### Finding the biaxial strain in the (100) plane that gives AlInCu2O4 (Imm2) a chosen volume per atom

Using SevenNet with SevenNet-0+D3(BJ), we search for the biaxial strain in the (100) plane giving AlInCu2O4 (Imm2) a volume per atom of 12.00 Å³, within 0.01 Å³. Only the settings -1, -0.5, 0, +0.5 and +1 % are available for runs.

First, at +0.5 %: 12.02 Å³. Next comes −0.5 %, chosen because stretching a crystal usually gives it more volume and the value so far is too high. This run gives 11.90 Å³.

Next comes 0 %, between −0.5 % and +0.5 %, where the target lies. It gives 11.96 Å³. Among the available settings, none meets 12.00 Å³ within the tolerance. The two neighbours 0 % and +0.5 % enclose it, with +0.5 % closest at 12.02 Å³. Linear interpolation between their results gives about +0.33 %.

The runs described above are listed below in the order they were made.

```json
[
  {"strain (%)": 0.5, "volume per atom (Å³)": 12.02},
  {"strain (%)": -0.5, "volume per atom (Å³)": 11.90},
  {"strain (%)": 0, "volume per atom (Å³)": 11.96}
]
```